For K6ZnSe4 (P6_3mc), we want the biaxial strain in the (0001) plane at which its minimum direct gap equals 2.06 eV within 0.01 eV. Runs with r2SCAN in GPAW settle this. The settings available for the runs were -1.5, -0.75, 0, +0.75 and +1.5 %, and no others.

Starting with -0.75 %, we get 2.16 eV. That is too high, and one run does not tell us which way to go, so a second run follows at 0 %. It gives 2.11 eV. From the last two runs, a linear estimate gives about +0.75 %. We take the nearest available setting, +0.75 %, and obtain 2.06 eV. With this result inside the tolerance, we can stop the search.